Among 11 crystals that contain copper, one with a bulk modulus of 188 GPa within 3 GPa is sought. r2SCAN calculations in the unnamed plane-wave code, one candidate at a time.

Known volumes per atom of the candidates, taken from earlier calculations, are listed below.

<table>
<tr><th>candidate</th><th>structure</th><th>volume per atom (Å³)</th></tr>
<tr><td>Cu3Ag3Sn2</td><td>P-6m2</td><td>16.566</td></tr>
<tr><td>TiZnCu2Se2S2</td><td>Fmm2</td><td>20.307</td></tr>
<tr><td>NiCu2Ag</td><td>I4/mmm</td><td>12.587</td></tr>
<tr><td>Al2CuRh</td><td>P3m1</td><td>13.969</td></tr>
<tr><td>AlCu2Pt</td><td>P-3m1</td><td>13.408</td></tr>
<tr><td>Ga2InCuO4</td><td>P-6m2</td><td>11.766</td></tr>
<tr><td>TiZnCu2S4</td><td>I-42m</td><td>18.825</td></tr>
<tr><td>InCuO2</td><td>R-3m</td><td>13.671</td></tr>
<tr><td>Cu2AgRh</td><td>P3m1</td><td>13.630</td></tr>
<tr><td>AlCuO2</td><td>P6_3/mmc</td><td>9.895</td></tr>
<tr><td>CuScO2</td><td>P6_3/mmc</td><td>12.711</td></tr>
</table>

Among crystals that contain copper, those with a larger volume per atom have mostly had a lower bulk modulus in earlier results, which guides the search.

First candidate: Ga2InCuO4, 163 GPa.

Below the target, so a smaller volume per atom is tried next. AlCuO2, at 9.895 Å³, gives 188 GPa.

This crystal is the one looked for, and the search ends here.